For YScIn2N4 (Cm), at which shear strain between [001] and [010] does the mean nearest-neighbour distance come to 2.3013 Å within 0.0010 Å? This is settled by optB88-vdW calculations in SIESTA. We can run at 0, +1.5, +3 and +4.5 % and at no other settings.

First run at 0 %: 2.3148 Å. Value too high on the first run, at the limit of the range. With only one side left to try, +1.5 % is the obvious next step. It returns 2.3083 Å.

On a straight line through the last two results, the target would lie at about +3.1 %. The nearest setting to hand is +3 %. It gives 2.3019 Å. Inside the tolerance, so no further runs are needed. Three runs in all.